For Sc2InN3 (P-3m1), the density should be 5.65 g/cm³, within 0.01 g/cm³. Which biaxial strain in the (0001) plane gives this? PBE calculations in GPAW are used to find out. We can run the calculation at -0.8, 0, +0.8 and +1.6 % only.

Start at 0 %. The result is 5.72 g/cm³. At this point the value is too high. The next setting follows from a known fact: stretching a crystal usually lowers its density. So we take +1.6 %. This gives 5.58 g/cm³. From the last two runs, a straight line puts the target at about +0.80 %. The nearest setting is +0.8 %. There we get 5.65 g/cm³. This is within the tolerance of the target value. We stop here after three runs.